Out of 10 films with (110) faces, we wanted the one whose ionisation energy is 4.7 eV, give or take 0.1 eV. Each candidate was calculated in turn with r2SCAN, using the unnamed code. For the crystal structures, a relaxation with another method, PBEsol, was done first. The table below lists the band gap for each candidate, as known from earlier calculations.

```
candidate       crystal structure                    film  band gap (eV)
SiGe(110)                    C2/c         9.9 Å, H-capped           1.58
ScNiSb(110)          half-Heusler                  14.9 Å           0.15
Ge3Sn(110)                   C2/m         8.0 Å, H-capped           1.38
Pb4TeSe2S(110)               P4mm                  15.4 Å           0.61
Ga2AsP(110)                 I-42d                   9.8 Å           1.09
ReMoTe2S2(110)               Imm2                  10.1 Å           0.18
GaCuSe2(110)                I-42d                  13.8 Å           1.19
PbSe(110)               rock salt                   4.4 Å           1.87
GeSe2(110)                   Pa-3                   9.6 Å           0.67
TiO2(110)                       –  10 Å, O at the surface           1.76
```

The choice is guided by earlier results for films with (110) faces: in those, a larger band gap mostly came with a higher ionisation energy.

I started with GaCuSe2(110), which gives 5.2 eV.

The value is too high. Going to a smaller band gap leads to Ga2AsP(110) at 1.09 eV, which gives 5.3 eV.

The rule of thumb did not hold for Ga2AsP(110), whose value moved away from the target. The band gap is only part of the picture, and the search goes on. To bring the result down, I went to GeSe2(110), which has a smaller band gap (0.67 eV). Its result was 4.7 eV.

That is close enough to 4.7 eV, so the search stops with this crystal.